## Finding the biaxial strain in its plane that gives NiCl2 (single layer) the wanted electron affinity

Using r2SCAN in the unnamed plane-wave code, we look for the biaxial strain in its plane at which NiCl2 (single layer) has an electron affinity of 5.013 eV, give or take 0.009 eV. The settings we can compute are limited to -1.2, 0, +1.2 and +2.4 %.

To begin with, we calculate at 0 % and get 4.949 eV.

This is below the target, and one point is not enough to show which way to move. A second run at +1.2 % gives 5.010 eV.

That is within the tolerance, so the search stops here.